I search for the biaxial strain in the (0001) plane that brings the mean nearest-neighbour distance of Al2AsP (R3m) to 2.385 Å ± 0.001 Å, calculating with PBEsol in VASP. I can run calculations only at the following settings: -1, -0.5, 0, +0.5 and +1 %.

The first run, at 0 %, gives 2.393 Å. My current result is too high, and stretching a crystal usually moves its atoms apart. I therefore chose -0.5 % and obtained 2.389 Å. Drawing a straight line through the last two results puts the target near -1.00 %. At -1 %, the nearest setting, I obtain 2.385 Å. It matches the target of 2.385 Å within the tolerance. Search complete.

The table below lists every run described above, in the order I made them.

```
strain (%),mean nearest-neighbour distance (Å)
0,2.393
-0.5,2.389
-1,2.385
```